At what pressure does the band gap of LiF (rock salt) reach 15.406 eV within 0.060 eV? Runs with GLLB-SC in GPAW settle this. The crystal structures had been relaxed beforehand with PBEsol. Calculations are available only at 0, 3, 6 and 12 GPa, so the answer must be chosen from these settings.

The first run, at 0 GPa, gives 15.037 eV.
A value below the target at the extreme first setting leaves only the settings on one side. Of these, 3 GPa comes next and yields 15.413 eV.
This meets the target of 15.406 eV within the tolerance, and no further runs are needed.